# Screening crystals that contain sulfur by Young's modulus

This search goes through 10 crystals that contain sulfur for a Young's modulus of 76.3 GPa, within 6.0 GPa. PBE calculations in Quantum ESPRESSO 7.5 treat one candidate at a time. Earlier calculations give the volume per atom of each candidate:

| candidate | structure | volume per atom (Å³) |
|---|---|---|
| Ca2Zn2SeS3 | P3m1 | 26.253 |
| CaS | rock salt | 23.271 |
| La4P3S | Pm-3m | 27.098 |
| MnCdS2 | Pmn2_1 | 24.041 |
| MgMnSeS | Pmm2 | 24.330 |
| ZnCdHgS3 | P3m1 | 24.317 |
| MgPb2SeS2 | Immm | 24.944 |
| Sc4SN3 | Pm-3m | 13.036 |
| Nb4CS2N | P-3m1 | 13.729 |
| Sc2CdS4 | I-4 | 27.452 |

Among crystals that contain sulfur, a larger volume per atom has mostly gone with a lower Young's modulus in earlier results. The choice follows this trend.

The search starts with CaS, which gives 96.2 GPa. The last result is too high. A larger volume per atom points to MgMnSeS (24.330 Å³), which gives 44.6 GPa. A straight line through the last two results puts the target at a volume per atom of about 23.679 Å³. MnCdS2 comes nearest among those left, at 24.041 Å³, and gives 46.1 GPa. The search for 76.3 GPa ends without a match. Results so far and the search rule point to a volume per atom between 23.271 Å³ and 24.041 Å³. None of the remaining candidates lies there. Of all three runs, the one for CaS came closest, at 96.2 GPa.